This entry records a search for the shear strain ε_xy at which InAs (zinc blende) attains an energy above the undeformed crystal of 1.8 meV/atom to within 0.2 meV/atom, using LDA in the unnamed plane-wave code. Calculations for this entry are available only at +0.29, +0.57, +0.86, +1.14, +1.43, +1.71 and +2 %.

Starting at +0.86 %, the calculation gives 0.9 meV/atom. The value so far is too low, and since the energy rises as the crystal is deformed further, the next setting to try is +1.14 %, which gives 1.7 meV/atom. The result lies within the allowed deviation from the target, so the search ends after two runs.